## A search among crystals that contain tin for a given density: progress report

We are looking for a crystal among 13 crystals that contain tin whose density is 6.221 g/cm³, to within 0.200 g/cm³. Each candidate is calculated with LDA in SIESTA, one after the other. The following table lists the mean atomic mass of each candidate, known before the search.

```
candidate     structure  mean atomic mass (u)
LiSn2B4            Amm2                 41.09
MgSnTeSe          P-6m2                 87.40
SnPb3S4            Cmmm                108.57
Mo3Sn             Pm-3n                101.64
Mg4Si2GeSnN8         P1                 28.55
TiSnH6            Fm-3m                 21.58
SnSiO4             Cmmm                 35.13
TiSnS4             Imma                 49.14
Sc2Cd3SnO8           Cm                 48.13
ZnSn3O4            Fmm2                 60.69
CdSn5O6            Pmm2                 66.83
BaZr2SnO6          Pmm2                 53.45
ZrSn2              Cmcm                109.55
```

For crystals that contain tin, previous results suggest that the mean atomic mass and the density tend to rise together: a higher mean atomic mass mostly means a higher density. The search makes use of this.

The search begins with SnSiO4, with a density of 5.917 g/cm³. The target lies higher, so we went to a crystal with a higher mean atomic mass: LiSn2B4, at 41.09 u, which gives 4.450 g/cm³. This is a step away from the target. LiSn2B4 does not follow the rule of thumb, so the mean atomic mass cannot be the whole story. Since the value is too low, we picked CdSn5O6, which has a higher mean atomic mass of 66.83 u. The result is 6.692 g/cm³. From a linear estimate through the last two points, the target corresponds to a mean atomic mass near 61.42 u. The closest candidate left is ZnSn3O4, at 60.69 u, which yields 6.146 g/cm³. With this value inside the tolerance, the search is complete and this crystal is the answer.